The biaxial strain in the (0001) plane is sought at which Cs2ClF (R-3m) has a density of 3.79 g/cm³ within 0.01 g/cm³. Each run is a SevenNet-0 calculation in SevenNet. The accessible settings are limited to -1.2, 0, +1.2 and +2.4 %.

First run: 0 %, with 3.74 g/cm³.

The value so far is too low. Since stretching a crystal usually lowers its density, the next setting is -1.2 %, which gives 3.79 g/cm³. This meets the target within the tolerance, and no further runs are needed.